At what pressure does the lattice parameter a of VMoN2 (P4/mmm) come to 2.926 Å, within 0.003 Å? To answer this, we ran calculations with PET-OMAD-S in UPET 0.3.1 at a sequence of settings. The calculations could only be carried out at 0, 5, 10, 15 and 20 GPa, so the answer has to be read from these settings.

The search opened with a run at 0 GPa, which gave 2.970 Å.
The value obtained so far was too high, and since pressure usually shortens the lattice parameters, the search moved to 10 GPa, which gave 2.941 Å.
Following a straight line through the previous two results, we expected to meet the target at about 15.2 GPa. The closest available setting, 15 GPa, gave 2.926 Å.
The run at 15 GPa gave 2.926 Å, which satisfies the target of 2.926 Å. In total the search took three runs.